### The minimum direct gap of crystals of space group C2 and the choice of one crystal to match a target

The exercise asked which of 9 crystals of space group C2 had a minimum direct gap of 2.8 eV, within 0.1 eV. The minimum direct gap was calculated with PBE in GPAW, one candidate at a time. The calculations started from structures that had been relaxed with r2SCAN. The mean atomic mass of each candidate was already known and was listed in the table below.

| candidate | mean atomic mass (u) |
|---|---|
| SiGeO4 | 27.5 |
| In7As2P5 | 79.2 |
| Ta2Pb3O8 | 85.5 |
| Nb2Pb3O8 | 72.0 |
| HfSnTe2Se2 | 118.4 |
| Sn2TeS3 | 76.9 |
| Pb3As2O8 | 69.2 |
| ZrSnO4 | 45.7 |
| V2Pb3O8 | 65.5 |

Among crystals of space group C2, earlier results showed that the minimum direct gap was mostly smaller where the mean atomic mass was higher. The search followed this trend.

For the first candidate, HfSnTe2Se2, the calculation gave 0.4 eV. The last value fell short of the target, so Sn2TeS3, with its lower mean atomic mass of 76.9 u, was calculated next, giving 1.5 eV. According to a straight line through the two latest points, the target corresponded to a mean atomic mass near 27.9 u. We chose SiGeO4, whose mean atomic mass of 27.5 u came closest, and obtained 4.5 eV. Drawing a straight line through the last two results, we estimated that the target lay at a mean atomic mass of about 55.5 u. The closest remaining candidate was ZrSnO4 (45.7 u), which gave 2.8 eV. With the value inside the tolerance around the target of 2.8 eV, this crystal was the answer, found after four runs.